Target: a density of 3.93 g/cm³, within 0.30 g/cm³, among 13 crystals of two elements. Each candidate is calculated in turn with RPBE+D3(BJ) in GPAW 26.7.0.

Listed below is the mean atomic mass of each candidate, known in advance.

```
candidate           mean atomic mass (u)
HfN (rock salt)                     96.2
ZnS (zinc blende)                   48.7
NbB2 (P6/mmm)                       38.2
CdS (zinc blende)                   72.2
CaO (rock salt)                     28.0
SnO2 (Pmmm)                         50.2
MgTe (zinc blende)                  76.0
HfO2 (fluorite)                     70.2
HgS (zinc blende)                  116.3
ZrO2 (fluorite)                     41.1
CdS (wurtzite)                      72.2
ZrC (rock salt)                     51.6
AlN (wurtzite)                      20.5
```

Earlier results for crystals of two elements show that those with a higher mean atomic mass mostly have a higher density. This guides the choice of candidates.

Starting with CdS (zinc blende) gives a density of 5.16 g/cm³.

Next, ZrC, picked for its lower mean atomic mass of 51.6 u because the last value was too high. It returns 7.50 g/cm³.

The result for ZrC moved away from the target, against the rule of thumb, so mean atomic mass is not all that counts. The search continues. With the result too high, the search moves to AlN, whose mean atomic mass is 20.5 u, a lower value. It yields 3.47 g/cm³.

The next choice follows a straight line through the last two results, which reaches the target at a mean atomic mass near 24.0 u. Nearest remaining is CaO (28.0 u), with 3.86 g/cm³.

The crystal meets the requirement, so no further candidates are checked. Total: four runs.